Finding the pressure that gives VMoSe2S2 (P-6m2) a target volume per atom

This search looks for the pressure at which VMoSe2S2 (P-6m2) reaches a volume per atom of 17.71 Å³, within 0.06 Å³. I ran the calculations with PBE+D3(BJ) in GPAW. In this setup, runs are possible only at 0, 1.5, 3 and 4.5 GPa.

I started at 0 GPa and obtained 18.19 Å³.

So far the result is too high. It is known that pressure lowers the volume per atom. On that basis I continued with 1.5 GPa, which gave 17.68 Å³.

The result lies within the tolerance of the target, so no further runs are needed.